The goal is an ionisation energy of 3.94 eV, within 0.20 eV. The candidates are 11 films with (100) faces. We calculate them one after the other with PBE, using Quantum ESPRESSO.

Earlier calculations provide one more number per candidate, the band gap. See the table.

```
candidate	crystal structure	film	band gap (eV)
In3SbP2(100)	I-4m2	4.4 Å	1.01
HfSnO4(100)	P-42_1m	7.3 Å	2.28
MgGeN2(100)	Pna2_1	13.9 Å	1.32
InBiO3(100)	Pnma	9.1 Å	1.85
SiO2(100)	Pna2_1	5.1 Å	5.63
KLaPdO3(100)	C2/m	6.5 Å	0.35
Al3AsP2(100)	Pmn2_1	3.9 Å	2.16
Pb3SeS2(100)	Imm2	4.3 Å	1.74
LaLuO3(100)	Pnma	9.0 Å	3.15
Si2SO3(100)	–	8 Å, S at the surface	0.70
CdPb2As2(100)	Cmc2_1	4.5 Å	0.78
```

Among films with (100) faces, the ionisation energy is mostly higher where the band gap is larger. This is known from earlier results. We choose candidates with it in mind.

The search begins with KLaPdO3(100), which gives 2.88 eV. Too low. We move to a larger band gap and choose MgGeN2(100), whose band gap is 1.32 eV. The result is 4.83 eV. From the last two points, a straight line suggests a band gap near 0.88 eV. We take CdPb2As2(100), which has 0.78 eV. The result is 3.90 eV. This is the crystal we were looking for.